At which isotropic strain does the minimum direct gap of BaF2 (fluorite) reach 7.33 eV, within 0.04 eV? Calculations with PBEsol in the unnamed plane-wave code answer this. Runs are possible only at -2.75, 0, +0.85 and +2.24 %.

At 0 %, the first calculation gives 6.95 eV. The result lies below the target. The direction is not yet known from a single run. A second run at -2.75 % gives 7.36 eV. This lies within the tolerance. The search ends after two runs. An exact value of 7.33 eV would lie at about -2.549 %, by interpolation between the runs.